## Exercise: matching an electron affinity within a set of films with (11-20) faces

Suppose an electron affinity of 3.8 eV is required, within 0.1 eV. Which of 9 films with (11-20) faces provides it? We calculate candidates one at a time, using GPAW 26.7.0 with PBE0@PBE. Structural relaxation was not part of these runs: it had been done before with PBE.

The band gap of each candidate is known from earlier calculations and is listed in the table below.

| candidate | crystal structure | film | band gap (eV) |
|---|---|---|---|
| Cd2TeSe(11-20) | P3m1 | 4.5 Å | 3.594 |
| AlGaIn2N4(11-20) | P3m1 | 5.1 Å | 2.298 |
| Al2GaSb3(11-20) | P3m1 | 4.4 Å | 2.560 |
| Si3Ge(11-20) | P3m1 | 15.6 Å, H-capped | 2.098 |
| CdGe2Te3(11-20) | – | 13 Å, Cd at the surface | 1.489 |
| NaBiF4(11-20) | R-3m | 4.1 Å | 6.680 |
| MgZnSe2(11-20) | P3m1 | 6.2 Å | 4.102 |
| Cd2TeS(11-20) | R3m | 6.7 Å | 2.909 |
| La2SO2(11-20) | P-3m1 | 6.1 Å | 4.090 |

To guide the choice, we use a trend from earlier results for films with (11-20) faces: those with a larger band gap mostly have a smaller electron affinity. To start, we take MgZnSe2(11-20), which gives 2.9 eV. Too low, then. Next is Al2GaSb3(11-20), whose band gap of 2.560 eV is smaller, and it yields 3.2 eV. As the value falls short of the target, the next candidate should have a smaller band gap. This is CdGe2Te3(11-20), at 1.489 eV, which gives 3.8 eV. This is the crystal we were looking for, so the search ends.